Among 9 crystals that contain nickel, we look for one whose maximum atomic spin moment equals 0.85 μB to within 0.09 μB. The maximum atomic spin moment is calculated with BLYP in SIESTA 5.4.2, one candidate after another. The geometries entering these calculations come from a prior relaxation with PBEsol. From earlier calculations we already know the density of states near the Fermi level of each candidate, as listed in the following table.

| candidate | structure | DOS within 0.2 eV of the Fermi level (states/eV per atom) |
|---|---|---|
| FeNi | P4/mmm | 1.06 |
| MnFeNi5Pt | P4/mmm | 0.74 |
| Mn2CoNi | P4/mmm | 0.85 |
| Fe3CoNi2 | P3m1 | 1.29 |
| FeNi6Pt | P4/mmm | 1.18 |
| NiCu2Pt | Cm | 0.86 |
| NiPd | R-3m | 1.53 |
| FeNiPd | Imm2 | 0.69 |
| FeNi2Pt | Imma | 0.81 |

For crystals that contain nickel, earlier results suggest that the density of states near the Fermi level and the maximum atomic spin moment tend to move in opposite directions: a higher density of states near the Fermi level mostly comes with a smaller maximum atomic spin moment. This helps us choose among the candidates.

Our first choice is FeNi, for which we obtain 2.41 μB. This is too high, so a crystal with a higher density of states near the Fermi level is chosen next: NiPd, with a density of states near the Fermi level of 1.53 states/eV per atom. It gives 0.79 μB. The result lies close enough to the target of 0.85 μB, and this crystal is therefore the one sought.